## Finding the thickness of a film with (010) faces at which Ag2S (Cmcm) attains a chosen minimum direct gap

I sought the thickness of a film with (010) faces at which the minimum direct gap of Ag2S (Cmcm) reaches 1.355 eV within 0.050 eV, using PBE calculations in GPAW 26.7.0. Calculations can be carried out only at the following settings: 3.7, 7.4, 11.1 and 14.8 Å.

I began at 3.7 Å and obtained 2.251 eV.

Starting from an extreme setting gave a value that was too high. With every remaining setting on one side, 7.4 Å was tried next, and the result was 1.891 eV.

Since the change was in the right direction but too small, I pushed further, to 14.8 Å, and found 1.199 eV.

I next ran at 11.1 Å, between 7.4 Å and 14.8 Å, whose results bracket the target. This gave 1.381 eV.

This meets the target: at 11.1 Å the value is 1.381 eV, reached after four runs.